# Finding the share of La replaced by Y that gives KLaTe2 (R-3m) a wanted transverse speed of sound

At which share of La replaced by Y does KLaTe2 (R-3m) have a transverse speed of sound of 1.99 km/s, within 0.01 km/s? We answer this question with PBEsol calculations in VASP. We can only run the calculations at 0, 33.3, 66.7 and 100 %.

At 66.7 %, our first run yields 1.91 km/s. The result falls short of the target. To find the direction, we need a second run, and at 33.3 % it gives 1.85 km/s. The last step goes in the wrong direction, so we try 100 %, on the other side. This gives 1.99 km/s. This lies within the tolerance of the target, so the search ends after three runs.